We seek, among 12 crystals of space group Fmm2, a crystal whose maximum zone-centre phonon frequency without LO shift equals 722.83 cm⁻¹ to within 10.00 cm⁻¹. Each candidate is computed in turn with PET-MAD-S 1.6 in UPET 0.3.1. As a starting point, the table below gives the mean nearest-neighbour distance of each candidate from earlier calculations.

| candidate | mean nearest-neighbour distance (Å) |
|---|---|
| TaWMoSi6 | 2.60 |
| Au2HgSnTe2S2 | 2.56 |
| NbWMoSi6 | 2.61 |
| W2MoSi5Ge | 2.59 |
| W4Mo3 | 2.74 |
| Cs2PtBr3F3 | 2.46 |
| ZrTa2MoSi2 | 2.61 |
| TiZnCu2Se2S2 | 2.32 |
| W5Si9Ge | 2.60 |
| W5Si7Ge3 | 2.60 |
| K2HgSnTe2S2 | 2.70 |
| TaNb7N8 | 2.23 |

Within crystals of space group Fmm2, previous results link a larger mean nearest-neighbour distance mostly to a lower maximum zone-centre phonon frequency without LO shift. The next candidate is chosen with this in mind.

1. Starting with TaWMoSi6 yields 411.89 cm⁻¹.
2. Since the value is too low, TaNb7N8 is tried next, having a smaller mean nearest-neighbour distance of 2.23 Å. It yields 726.58 cm⁻¹.

Since this agrees with the target of 722.83 cm⁻¹, the search ends with this crystal.